# Screening of films with (110) faces for a target ionisation energy

The task was to find which of 11 films with (110) faces had an ionisation energy of 5.105 eV, within 0.100 eV. The ionisation energy was calculated with HSE06 in VASP 6.6.1 for one candidate at a time. For the geometry, structures that had previously been relaxed with r2SCAN were used.

Earlier calculations had given the band gap for each candidate, as shown in the following table.

```
candidate      crystal structure    film  band gap (eV)
HgCdTe2(110)              Pmc2_1   8.0 Å           1.69
TiSnS4(110)                 Imma  10.0 Å           1.73
Ga2GeS(110)                I-42d   7.9 Å           1.61
SnSe(110)              rock salt   8.4 Å           1.22
CdPb4Te5(110)               I4/m  21.2 Å           1.00
GaCuSe2(110)               I-42d   4.0 Å           3.07
AlSb(110)            zinc blende   8.7 Å           1.41
K2O(110)            antifluorite   4.5 Å           1.71
NbN(110)                  I4_1md   6.1 Å           0.69
YPtSb(110)          half-Heusler   9.2 Å           0.22
CsCl(110)              CsCl type   5.6 Å           5.38
```

Earlier results for films with (110) faces showed that those with a larger band gap mostly had a higher ionisation energy, and this was used to guide the choice of candidates. The first candidate was CdPb4Te5(110), with a calculated ionisation energy of 4.848 eV. Since the result was below the target, I moved to a larger band gap and took SnSe(110) (1.22 eV). This gave 4.852 eV. The value was too low. The next candidate therefore had a larger band gap: AlSb(110), with 1.41 eV, which gave 5.320 eV. The search was stopped because no untried candidate had a band gap between 1.22 eV and 1.41 eV, which was the range where the results and the search rule placed the wanted crystal. The nearest value found was 5.320 eV, for AlSb(110).